To find the biaxial strain in the plane normal to [111] at which the volume per atom of GaSb (zinc blende) comes to 28.62 Å³ (within 0.06 Å³), I did a series of r2SCAN calculations with the unnamed plane-wave code. Only -2.5, -2.08, -1.67, -1.25, -0.83, -0.42 and 0 % are available as settings for these runs.

At -2.08 %, the first result was 27.90 Å³. With the current value too low, and given that stretching a crystal usually gives it more volume, the sensible next step was -1.67 %. It produced 28.08 Å³. Drawing a straight line through the last two results puts the target near -0.44 %, so I went to the closest setting, -0.42 %, and got 28.64 Å³. That was close enough, so the search ended after three runs.

All of the runs above are collected here in the order I ran them.

```
strain (%),volume per atom (Å³)
-2.08,27.90
-1.67,28.08
-0.42,28.64
```